# Which of the crystals that contain zinc has the wanted band gap on the k-point mesh

There are 15 crystals that contain zinc to choose from. We look for one with a band gap on the k-point mesh of 1.07 eV, within 0.10 eV, calculating one candidate at a time with PBE+U in VASP. Gaps under 0.1 eV are given as zero. Earlier calculations give the formation energy of every candidate. These values are collected in the following table.

| candidate | structure | formation energy (eV/atom) |
|---|---|---|
| Na2Zn4Ni2O7 | P4_2/mnm | -1.51 |
| Li2GdZn9 | C2/m | -0.22 |
| Nb2V2Zn2O9 | P-3c1 | -2.48 |
| EuZnAl | Pnma | -0.28 |
| GdMn4Zn8 | I4/mmm | -0.02 |
| Rb2Zn4Fe2O7 | P4_2/mnm | -1.63 |
| V2ZnNiO7 | C2 | -2.07 |
| Cs4ZnNi3F12 | R-3m | -2.66 |
| Mg2Zn2FeO5 | C2/m | -2.18 |
| Mn3ZnCr8O16 | C222 | -2.31 |
| MgMn9Zn2O16 | C2 | -2.09 |
| ZnCr4CuO8 | F-43m | -2.09 |
| Gd6Zn16Cu7 | I-42m | -0.28 |
| Rb2ZnCoF6 | P4/mmm | -2.73 |
| Mg6MnZnO8 | P4/mmm | -2.74 |

Among crystals that contain zinc, a higher formation energy has in earlier results mostly gone together with a smaller band gap on the k-point mesh. The search draws on this tendency. We begin with V2ZnNiO7, which gives 2.56 eV. Since the value is too high, the next candidate should have a higher formation energy. For Na2Zn4Ni2O7 (-1.51 eV/atom), the result is 1.03 eV. This meets the target of 1.07 eV within the tolerance. The crystal sought has been found after two runs.